We looked among 11 crystals that contain nitrogen for one whose longitudinal speed of sound came to 4.76 km/s, within 0.10 km/s, calculating one candidate after another with PBE in VASP.

For each candidate, the volume per atom was known from previous calculations. These values are collected in the following table.

| candidate | structure | volume per atom (Å³) |
|---|---|---|
| YScInN3 | P-3m1 | 13.085 |
| Sc3AlN4 | P-6m2 | 12.774 |
| AlGa2P2N | Cm | 17.290 |
| Sc4CN3 | Pm-3m | 11.847 |
| Ga2InN3 | P6_3mc | 13.171 |
| ScAl3N4 | Pm-3m | 9.384 |
| In4AsN3 | P-43m | 18.976 |
| Y3In2N5 | R-3m | 14.022 |
| ZnGeN2 | R-3m | 9.865 |
| Al2GaInN4 | P-4m2 | 12.130 |
| LuY3N4 | Pm-3m | 14.421 |

For crystals that contain nitrogen, earlier results suggested that a larger volume per atom usually meant a lower longitudinal speed of sound, so the search followed that lead.

The first candidate was ZnGeN2, with a longitudinal speed of sound of 6.58 km/s. That was too high, so the next candidate had a larger volume per atom: Sc3AlN4, with 12.774 Å³. It gave 8.64 km/s. The value for Sc3AlN4 ended up further from the target, so the volume per atom evidently did not settle everything. The search proceeded. With the result too high, the next pick was AlGa2P2N, whose volume per atom was larger at 17.290 Å³. It gave 6.72 km/s. Too high, and the search moved to a larger volume per atom, choosing In4AsN3 (18.976 Å³), which gave 4.75 km/s. This was the crystal in question, since its value lay within the tolerance of the target.